Search among crystals of two elements for a given Debye temperature

Target: a Debye temperature of 466 K, within 10 K, among 12 crystals of two elements. Calculations run one candidate at a time, with PBE in Quantum ESPRESSO 7.5.

Each candidate and its mean nearest-neighbour distance, computed earlier:

```
candidate     structure  mean nearest-neighbour distance (Å)
PtSi           wurtzite                                 2.34
MoSb          CsCl type                                 2.88
Ni3Pt        Cu3Au type                                 2.58
NbN              I4_1md                                 2.22
Si9Pb               I-4                                 2.40
Al2Pd      antifluorite                                 2.57
TiC         zinc blende                                 2.05
CaTe          rock salt                                 3.20
RbH           rock salt                                 3.02
CaSi2            P4_332                                 2.61
ZrC         zinc blende                                 2.20
NiH           rock salt                                 1.86
```

Among crystals of two elements, a larger mean nearest-neighbour distance has mostly gone with a lower Debye temperature in earlier results, so that guides which candidate to try. First candidate: NbN, with a Debye temperature of 793 K. The value lies above the target. A larger mean nearest-neighbour distance is called for, and RbH, at 3.02 Å, gives 197 K. Following a straight line through the last two results, a mean nearest-neighbour distance of about 2.66 Å should fit. CaSi2, with 2.61 Å, is the nearest remaining and gives 343 K. Since the value is too low, Si9Pb is tried next for its smaller mean nearest-neighbour distance of 2.40 Å. It gives 463 K. Close enough to 466 K, so this crystal is the one looked for.